The aim of this part of the work was to locate the share of Ni replaced by Ag for which the volume per atom of MgNiSb (half-Heusler) equals 19.4 Å³ within a tolerance of 0.2 Å³. The calculations were carried out with LDA in GPAW. Since runs are possible only at 0, 25, 50, 75 and 100 %, the answer is restricted to these values.

An initial calculation at 0 % yields 17.4 Å³. With the first run at the edge of the range giving too low a value, the search could continue in one direction only, and the run at 25 % then gave 18.4 Å³. The straight line defined by the last two results crosses the target at approximately 50 %, so the next run was made at 50 %, the nearest available setting. It yields 19.5 Å³. This value lies within the tolerance, so the search was complete after three runs.